## Finding the pressure that gives Ni2SbAs (P-6m2) a wanted density

We want the density of Ni2SbAs (P-6m2) to come to 8.595 g/cm³, within 0.020 g/cm³, by changing the pressure. Calculations with PBE+D2 in Quantum ESPRESSO show when it does. Only the settings 0, 2, 4 and 8 GPa are available for runs.

The search begins at 0 GPa, which gives 8.340 g/cm³.

The value is too low. Since pressure raises the density, the next setting to try is 4 GPa, which gives 8.586 g/cm³. This meets the target within the tolerance, and the search ends.